### VCrO4 (P-42_1m): setting the mean nearest-neighbour distance by biaxial strain in the (100) plane

The question is which biaxial strain in the (100) plane brings the mean nearest-neighbour distance of VCrO4 (P-42_1m) to 1.902 Å, within 0.001 Å. Calculations with PBE in GPAW answer it. The set of possible settings is limited to -2.4, -1.2, 0, +1.2 and +2.4 %.

The search starts at 0 %. The result is 1.889 Å.
The value so far is too low. It is known that stretching a crystal usually moves its atoms apart. This points to +2.4 %. The run there gave 1.903 Å.
This matches the target within the tolerance. The search ends here.
An interpolation between the runs places an exact 1.902 Å at about +2.23 %.